# Which pressure gives the wanted change in volume per atom for Te (P3_121)

Target: a change in volume per atom of −7.715 % for Te (P3_121), within 0.500 %. I vary the pressure and calculate with PBE+D3(BJ), using Quantum ESPRESSO 7.5. I can only run the calculation at 1.5, 3, 4.5 and 6 GPa.

The first run, at 6 GPa, gives −11.201 %. Since the first run sat at an extreme setting and gave too low a value, only one direction is left to search. The next run used 4.5 GPa. It gave −9.081 %. From a straight line through the last two runs: about 3.5 GPa. Next run at 3 GPa, the closest I can use. Result: −6.634 %. The search ends without a match. 3 GPa and 4.5 GPa are neighbouring settings whose results bracket −7.715 %, yet both miss the tolerance. I keep 3 GPa as the closest, at −6.634 %. Interpolating linearly, −7.715 % would be reached at about 3.7 GPa.

I collect all runs in the table below, earliest first.

```
pressure (GPa)  change in volume (%)
6                            −11.201
4.5                           −9.081
3                             −6.634
```